The search covers 12 crystals of space group C2/m that contain oxygen, of which one with a minimum direct gap of 3.99 eV, to within 0.10 eV, is required. Each candidate is calculated individually with PBEsol in VASP. For each candidate, the formation energy has been determined in earlier calculations. These values are collected below.

| candidate | formation energy (eV/atom) |
|---|---|
| ZrHfSi2Ge4O16 | −2.40 |
| Cd4SiSnO8 | −1.53 |
| CdSiO3 | −2.00 |
| Sr2ZnTeO6 | −2.12 |
| Ca2Ge3O8 | −2.30 |
| Y2Ti2O7 | −3.44 |
| KHgO | −0.77 |
| Li3In2CoO6 | −1.69 |
| Ba2LaTaO6 | −3.18 |
| LaMg2TaO6 | −2.92 |
| Y2Hf2O7 | −3.60 |
| Ge3SnO8 | −1.76 |

In earlier results for crystals of space group C2/m that contain oxygen, the formation energy and the minimum direct gap mostly move in opposite directions, those with a higher formation energy having a smaller minimum direct gap. This serves as a guide to the choice.

The search begins with CdSiO3, whose minimum direct gap is calculated to be 1.71 eV.

The result lies below the target. A candidate with a lower formation energy is therefore selected, namely Y2Ti2O7, at −3.44 eV/atom, and its calculation yields 3.94 eV.

With this value, the crystal meets the target of 3.99 eV and the search is complete after two runs.